Using MACE 0.3.16 at the MACE-MPA-0 level, we search for the biaxial strain in the (0001) plane at which the in-plane stress of Al3Pt2 (P-3m1) equals 3.7 GPa within 0.7 GPa. Calculations could be carried out only at -3, -1.5, +1.5 and +3 %.

The search starts at +3 % and returns 7.1 GPa. The current value is too high. As more stretching needs more tensile stress, the appropriate next setting is −1.5 %, for which the calculation returned −3.8 GPa.

The straight line through the preceding two runs meets the target at roughly +1.6 %. At the nearest available setting, +1.5 %, the result is 3.7 GPa. The value thus meets the target of 3.7 GPa within the stated tolerance, and the search ends here after three runs.